## Crystals of space group P3m1 that contain oxygen: search for a set mean nearest-neighbour distance

Among 10 crystals of space group P3m1 that contain oxygen, a crystal with a mean nearest-neighbour distance of 1.811 Å, within 0.020 Å, was sought. Candidates were calculated one after another with SevenNet-l3i5 in SevenNet.

Each candidate was listed with its mean atomic mass, which was known beforehand.

| candidate | mean atomic mass (u) |
|---|---|
| Ba2SrTi3O9 | 43.3 |
| Cu4SiGeO8 | 34.5 |
| La3ScO6 | 55.8 |
| Mg4SiGeO8 | 23.3 |
| GaCuSO | 45.3 |
| GaAgSO | 56.4 |
| La5YO9 | 61.8 |
| GaAuSO | 78.7 |
| Cd4SiGeO8 | 48.5 |
| LaYO3 | 55.2 |

Since earlier results for crystals of space group P3m1 that contain oxygen had mostly paired a higher mean atomic mass with a larger mean nearest-neighbour distance, this relation was used to pick the next candidate.

Calculation began with GaAgSO, whose mean nearest-neighbour distance came out at 2.171 Å. Since the value was above the target, the search moved to a lower mean atomic mass with Cu4SiGeO8, at 34.5 u, which gave 1.823 Å. This was the crystal that had been looked for, and the search ended.